## Tuning of P (R-3m) toward a target extinction coefficient at 589 nm by means of the biaxial strain in the (0001) plane

Runs at different values of the biaxial strain in the (0001) plane were performed with MS-B86bl in VASP 6.6.1 in order to bring the extinction coefficient at 589 nm of P (R-3m) to 3.49, within 0.01. The structures used here were obtained from a previous relaxation with r2SCAN+D3(BJ). Runs can be carried out at -3, -2, -1 and 0 % and at no other settings.

The search is started at 0 %, which yields 3.74.

A value that was too high was obtained at the extreme setting used first, so that only one side of the range was left to be searched. The calculation with -1 % gave 3.69.

The target has not yet been reached in the direction taken, and the search is continued at -2 %, where 3.62 is obtained.

A straight line through the last two results reaches the target at about -3.9 %. The nearest available setting, -3 %, gives 3.49.

The result therefore agrees with the target of 3.49 within the tolerance, so no further runs were made. In total, four runs were required.